The aim is to find which of 15 films with (11-20) faces has an electron affinity of 3.574 eV, within 0.050 eV. The electron affinity is calculated with PBEsol in GPAW 26.7.0, one candidate at a time. Structural relaxation was done separately, with r2SCAN, before the properties were calculated. Earlier calculations give the band gap of each candidate, as listed in the following table.

```
candidate	crystal structure	film	band gap (eV)
YTlS2(11-20)	R-3m	7.9 Å	1.84
HgPbS2(11-20)	R3m	8.2 Å	1.33
Al2SbP(11-20)	R3m	16.6 Å	0.46
InAlN2(11-20)	P3m1	8.3 Å	0.82
Si3Ge2SnC2(11-20)	P3m1	9.0 Å	0.15
ZnCdO2(11-20)	P3m1	8.4 Å	0.72
Ga2AsN(11-20)	P3m1	5.4 Å	0.57
In2SbAs(11-20)	R3m	4.5 Å	1.35
Ga3InSb2As2(11-20)	P3m1	8.6 Å	1.09
GaInSbP(11-20)	P3m1	8.4 Å	1.00
GaBP2(11-20)	R3m	7.1 Å	0.81
Zn2BeSe2S(11-20)	P3m1	9.5 Å	2.36
NaInSe2(11-20)	R-3m	4.0 Å	2.24
HgGeS(11-20)	P3m1	7.1 Å	1.13
ZnBeCdSe3(11-20)	P3m1	5.9 Å	2.06
```

The choice is guided by earlier results for films with (11-20) faces, in which a larger band gap was mostly accompanied by a smaller electron affinity. The first candidate is GaInSbP(11-20), whose electron affinity comes out as 3.781 eV. The value exceeds the target. The next choice is In2SbAs(11-20), which has a larger band gap of 1.35 eV, and the calculation gives 3.543 eV. After two runs, In2SbAs(11-20) is found to meet the target, with a calculated value of 3.543 eV.